The question is at which biaxial strain in the (0001) plane the volume per atom of ZnSiPbS4 (R3m) reaches 22.04 Å³, within 0.03 Å³. I answer it with PBE+D3(BJ) calculations in VASP. The available runs cover -1.5, -1, -0.5 and 0 %, with nothing in between.

At 0 %, the first run comes out at 22.19 Å³. At this point the result is too high, and stretching a crystal usually gives it more volume. That points to -0.5 %, and the run there gives 22.02 Å³. This meets the target 22.04 Å³ within the tolerance, so no further runs are needed.